The question is at which share of Au replaced by Ag the bulk modulus of MgAu (CsCl type) comes to 65.4 GPa, within 1.0 GPa. The runs use SevenNet-l3i5 in SevenNet 0.13.0. Runs are possible only at 0, 25, 50, 75 and 100 %.

At 0 %, the first run gives 84.8 GPa. Run 1 was at an end of the available range. The value was too high. The search continues on the one remaining side. Setting 50 % gives 71.3 GPa. A straight line through the last two runs reaches the target at about 72 %. The nearest available setting is 75 %. It gives 66.0 GPa. This matches 65.4 GPa within the tolerance. The search stops after three runs.

The table lists all runs in the order in which they were made.

| share replaced (%) | bulk modulus (GPa) |
|---|---|
| 0 | 84.8 |
| 50 | 71.3 |
| 75 | 66.0 |